Target: a density of 4.65 g/cm³ for Ga3InSe2S2 (P3m1), within 0.01 g/cm³. Setting: strain along [1-100] under uniaxial stress. Method: r2SCAN+D4 in the unnamed code. For this, the options are -3, -1.5, 0, +1.5 and +3 %, with nothing outside that list.

The search opens with a run at −3 %. The result is 4.72 g/cm³.

The current value is too high. It is known that stretching a crystal usually lowers its density, so 0 % is the sensible next setting. It gives 4.65 g/cm³.

That is within tolerance of the target, so the search stops here after two runs.